The strain along [001] under uniaxial stress at which the uniaxial stress of Al2Au (antifluorite) attains -1.076 GPa, within 0.100 GPa, was located by means of PBE calculations in GPAW. Runs are available at -1.6, -0.8, +0.8 and +1.6 % and at no other settings.

The search started at -0.8 %, where the value obtained was -0.502 GPa.

The value obtained so far was too high. Since more stretching needs more tensile stress, the next run used -1.6 %, which gave -1.071 GPa. The result is within the tolerance, and no further runs were needed. In total the search took two runs.